The task is to pick out, among 16 crystals that contain rubidium, one with a band gap of 1.9 eV, within 0.3 eV. Each candidate is calculated in turn with HSE06@PBE in GPAW. The crystal structures used here had previously been brought to equilibrium with PBE. The table below lists the mean atomic mass of each candidate, which is already known.

| candidate | structure | mean atomic mass (u) |
|---|---|---|
| RbK3SeS4 | R3m | 45.6 |
| Rb2PdBiAs | Amm2 | 112.3 |
| RbBiO2 | R-3m | 81.6 |
| Rb3Ag2AuC6N6 | P-1 | 45.8 |
| CsRbGeF6 | P3m1 | 45.0 |
| Rb2ClF | P4/mbm | 56.3 |
| RbAlSiO4 | P6_3 | 29.2 |
| RbF | rock salt | 52.2 |
| CsRbSn2Br6 | P4/mmm | 93.5 |
| RbBrO3 | R3m | 42.7 |
| Rb2HfCl6 | Fm-3m | 62.5 |
| Rb2SnCl6 | Fm-3m | 55.8 |
| Cs3RbCl4 | I4/mmm | 78.2 |
| Cs3Rb2Cl5 | P4/mmm | 74.7 |
| Rb2SnF6 | P-3 | 44.8 |
| Rb2PbO3 | Cmc2_1 | 71.0 |

The choice is guided by a trend seen in earlier results for crystals that contain rubidium: those with a higher mean atomic mass mostly have a smaller band gap.

The first candidate is Rb2SnCl6, and its band gap comes out at 3.8 eV. The value lies above the target. A higher mean atomic mass is needed, and Cs3Rb2Cl5, with 74.7 u, gives 6.2 eV. The result for Cs3Rb2Cl5 does not follow the rule of thumb and ends up further from the target. Clearly the mean atomic mass is not everything, and the search proceeds. Since the value is above the target, the search moves to a crystal with a higher mean atomic mass, namely Rb2PdBiAs (112.3 u), which gives 0.9 eV. The value lies below the target. A lower mean atomic mass is needed, and CsRbSn2Br6, with 93.5 u, gives 1.1 eV. The result falls short, which calls for a crystal with a lower mean atomic mass. The choice falls on RbBiO2, at 81.6 u, and the calculation gives 1.8 eV. That is within the tolerance, so this crystal is the one the search was looking for, found after five runs.